This record covers a search among 9 crystals that contain titanium for a minimum direct gap of 5.78 eV within 0.07 eV. The minimum direct gap of each candidate was calculated individually, using SCAN0 in VASP 6.6.1. The structures were not relaxed in these runs. They had been relaxed earlier with r2SCAN. The mean atomic mass was known for each candidate in advance:

| candidate | mean atomic mass (u) |
|---|---|
| TiGeO4 (Pmc2_1) | 30.7 |
| CdTiO3 (R3c) | 41.7 |
| CaTiO3 (R3c) | 27.2 |
| ZrTiO4 (Pmc2_1) | 33.8 |
| HfTiO4 (Pmc2_1) | 48.4 |
| TiZnF6 (R-3) | 28.4 |
| TiZnBr6 (R-3) | 74.1 |
| SrTiO3 (R3c) | 36.7 |
| MgTiO3 (R3c) | 24.0 |

The choice was guided by earlier results for crystals that contain titanium, among which a higher mean atomic mass mostly went with a smaller minimum direct gap. The initial candidate, MgTiO3, yielded a minimum direct gap of 6.40 eV. Since the value exceeded the target, TiGeO4 was chosen for its higher mean atomic mass of 30.7 u. The result was 5.87 eV. By linear estimate, the target corresponded to a mean atomic mass of about 31.8 u. ZrTiO4 was the closest remaining match at 33.8 u and gave 5.81 eV. This crystal satisfied the criterion, and the search was closed.